Goal: a density of 10.2 g/cm³, with a tolerance of 0.5 g/cm³. Candidates: 15 crystals that contain iridium. Method: PBE in the unnamed plane-wave code, one crystal per run. Already at hand is the mean atomic mass of every candidate:

```
candidate           mean atomic mass (u)
Rh4Ir (P6_3/mmc)                   120.8
Y3Ir (Cu3Au type)                  114.7
IrBi3 (Cu3Au type)                 204.8
CaIr2S4 (spinel)                    79.0
Cs3Ir (P6_3/mmc)                   147.7
Pd2IrSi2 (P4/mmm)                   92.2
RbIr (CsCl type)                   138.8
Ir2Ru3 (P6_3/mmc)                  137.5
Ir3Sn (P6_3/mmc)                   173.8
Y3Ir (Pnma)                        114.7
KIr3 (Cu3Au type)                  153.9
Na4CdIr (F-43m)                     66.1
IrB3 (P6_3/mmc)                     56.2
Ir2F (cubic Laves)                 134.5
AgIr2 (P6/mmm)                     164.1
```

For crystals that contain iridium, a higher mean atomic mass has mostly come with a higher density in earlier results, and the choice uses this.

To begin, Ir2F was calculated. It gives 13.8 g/cm³. To bring the value down, the next candidate has a lower mean atomic mass: Pd2IrSi2 (92.2 u). It returns 9.9 g/cm³. The search ends here, after two runs. This crystal is the one sought.